At what strain along [0001] under uniaxial stress does the band gap of Cd2SeS (P3m1) come to 0.40 eV, within 0.01 eV? This is settled by calculations with Elk using LDA. The structures had been optimised beforehand with PBE, a different method from that of the present calculations. It should be kept in mind that the available settings are limited to -1.5, -0.75, 0, +0.75 and +1.5 %.

The opening run is made at +1.5 % and returns 0.35 eV.

A value that is too low at the very end of the range leaves only the settings on one side to be tried, and the search accordingly moved to 0 %, where the result was 0.40 eV.

This value is within the tolerance of the target, so no further runs were needed, and the search was complete after two runs.